### A search among crystals of space group P-3m1 that contain carbon for a prescribed density

The aim is to identify, from 14 crystals of space group P-3m1 that contain carbon, a crystal whose density equals 7.462 g/cm³ with a tolerance of 0.300 g/cm³. Candidates are calculated one after another with PBEsol in GPAW. For each candidate, the mean atomic mass is available in advance and is shown below.

| candidate | mean atomic mass (u) |
|---|---|
| TaMoC2 | 75.23 |
| Hf5NbC4 | 103.34 |
| VMoC2 | 42.73 |
| HfTi2CN2 | 52.37 |
| InAgB2C2 | 44.72 |
| NbGaC2 | 46.66 |
| Ti3Al2W3C4 | 66.43 |
| Ta3Nb3As4C2 | 95.44 |
| Hf3Ti3Al6C10 | 43.69 |
| TiTaAlC | 66.95 |
| Ti4AlGaC2 | 39.02 |
| Zr2HfCN2 | 66.83 |
| HfTa2C3 | 96.07 |
| SiC | 20.05 |

Earlier results for crystals of space group P-3m1 that contain carbon indicate that those with a higher mean atomic mass mostly also have a higher density, and this trend guides the choice of candidates.

The first candidate, Ti4AlGaC2, gives a density of 4.797 g/cm³.

Since the result lies below the target, the next candidate should have a higher mean atomic mass. The choice is Ti3Al2W3C4 (66.43 u), giving 9.113 g/cm³.

A linear estimate based on the two latest results gives a mean atomic mass of about 55.94 u. The closest remaining crystal, HfTi2CN2 (52.37 u), yields 8.422 g/cm³.

The last two results, joined by a straight line, point to a mean atomic mass of about 32.84 u. Among the candidates left, VMoC2 is nearest, with 42.73 u, and gives 7.296 g/cm³.

Agreement with 7.462 g/cm³ is achieved within the tolerance, identifying this crystal as the one sought.